The aim was to find the pressure at which W3MoS8 (P-6m2) attained a lattice parameter a of 3.11 Å within 0.01 Å. Calculations were performed with PBE+D3(BJ) in VASP. Only the settings 0, 1.5, 3 and 6 GPa were available for the calculations.

The first run, at 0 GPa, gave 3.15 Å.

It is known that pressure usually shortens the lattice parameters. As the current value was too high, 3 GPa was tried next and yielded 3.13 Å.

A straight line through the last two runs reached the target at about 6.0 GPa. The nearest available setting, 6 GPa, gave 3.11 Å.

The target of 3.11 Å was thus met within the tolerance, and no further runs were made.

Each run reported above appears in the table below, listed in the order in which it was made.

| pressure (GPa) | a (Å) |
|---|---|
| 0 | 3.15 |
| 3 | 3.13 |
| 6 | 3.11 |